The aim is to find which of 15 crystals that contain nitrogen has a band gap of 3.607 eV, to within 0.100 eV. The band gap is calculated for one candidate at a time with r2SCAN in VASP 6.6.1. All structures used here had previously been relaxed with PBEsol. For each candidate, the mean atomic mass is known in advance:

```
candidate,structure,mean atomic mass (u)
Hf2TiCrN4,Pmm2,64
Hf2Ti2CrN5,I4mm,57
Mg3Al2Si3N8,Pm,20
YSc3InN5,R3m,41
Sc5InN6,P2/m,35
YSc2AlN4,P2/m,33
YGa2In3N6,Amm2,55
HfCrN2,P4/mmm,65
HfTiN2O,Cm,54
Ti2VCN2,Imm2,31
Sc3Ga2InN6,P2/m,39
NaNO3,R-3c,17
Zn2BiSbN4,I-4m2,65
Ga3AlN4,R3m,37
Ge2N2O,Cc,38
```

Candidates are picked using a trend seen in earlier results for crystals that contain nitrogen, where a higher mean atomic mass mostly goes with a smaller band gap.

First, Sc3Ga2InN6 is calculated: 1.682 eV. Too low, so NaNO3 is chosen next for its lower mean atomic mass of 17 u. Its result is 3.545 eV. This is the crystal being sought, so the search ends here.